Searching crystals of space group Cm for a target shear modulus

The aim is to find, among 11 crystals of space group Cm, one whose shear modulus comes to 36.55 GPa, within 3.00 GPa. I ran r2SCAN in VASP for one candidate at a time. Here are the candidates with their mean nearest-neighbour distance, as found in earlier calculations:

<table>
<tr><th>candidate</th><th>mean nearest-neighbour distance (Å)</th></tr>
<tr><td>Al2GaCd3As3Se3</td><td>2.4883</td></tr>
<tr><td>Mg4Te3S</td><td>2.6277</td></tr>
<tr><td>AlGa2InSb4</td><td>2.6766</td></tr>
<tr><td>Mg2TeS</td><td>2.5371</td></tr>
<tr><td>YScC3N6</td><td>1.4121</td></tr>
<tr><td>Ga3AlN4</td><td>1.9187</td></tr>
<tr><td>Ga4Te2SeS3</td><td>2.3689</td></tr>
<tr><td>Mg4TeS3</td><td>2.4911</td></tr>
<tr><td>GaAgHg2Se3S</td><td>2.4480</td></tr>
<tr><td>Ga3SbAsP</td><td>2.4288</td></tr>
<tr><td>Ga3InN4</td><td>1.9710</td></tr>
</table>

I chose candidates using a trend from earlier results for crystals of space group Cm. Within this group, a larger mean nearest-neighbour distance is mostly accompanied by a lower shear modulus.

First I calculated Ga3InN4 and got 91.89 GPa. That is too high, so I moved to a crystal with a larger mean nearest-neighbour distance: Mg4Te3S, at 2.6277 Å. It gave 14.72 GPa. A straight line through the last two results puts the target at a mean nearest-neighbour distance of about 2.4419 Å. Of the candidates left, GaAgHg2Se3S comes nearest with 2.4480 Å, and it gave 15.77 GPa. Since the result was too low, the next candidate needed a smaller mean nearest-neighbour distance. I chose Ga4Te2SeS3, with 2.3689 Å, and got 21.15 GPa. The search ended with no crystal found. From the rule I followed and the values collected so far, I expected the mean nearest-neighbour distance of the wanted crystal to fall between 1.9710 Å and 2.3689 Å. No candidate left untried has a mean nearest-neighbour distance in that interval. Of the crystals I did compute, Ga4Te2SeS3 came closest, with 21.15 GPa.